At which strain along [111] under uniaxial stress does Ge (diamond) reach a volume per atom of 22.97 Å³, within 0.02 Å³? We answer that by running Tersoff calculations in LAMMPS. Keep in mind that the choices are 0, +0.75, +1.5 and +2.25 %. We can't do a run at any other setting.

The first run, at 0 %, gives 22.63 Å³. So far the result is too low. The physics helps here: stretching a crystal usually gives it more volume. Following that, we pick +1.5 %, which comes out at 22.86 Å³.

A straight line through the last two runs hits the target at about +2.22 %. The nearest setting we can use is +2.25 %, which gives 22.98 Å³. This is close enough to 22.97 Å³, within the tolerance, so the search is done after three runs.